For CsClO3 (Pmn2_1), the aim is to locate the biaxial strain in the (100) plane at which the volume per atom equals 22.554 Å³ within 0.060 Å³. The runs below were done with PBE in VASP 6.6.1. For this question the available runs cover 0, +1.5, +3 and +4.5 % only.

The search begins at 0 %, where the result is 21.295 Å³. Given that stretching a crystal usually gives it more volume, a result that is too low calls for a move toward +1.5 %. The run there gives 21.700 Å³.

By a linear estimate from the last two runs, the target should lie near +4.7 %. Using the closest available setting, +4.5 %, gives 22.530 Å³. With this the result falls inside the tolerance, so no further runs are needed.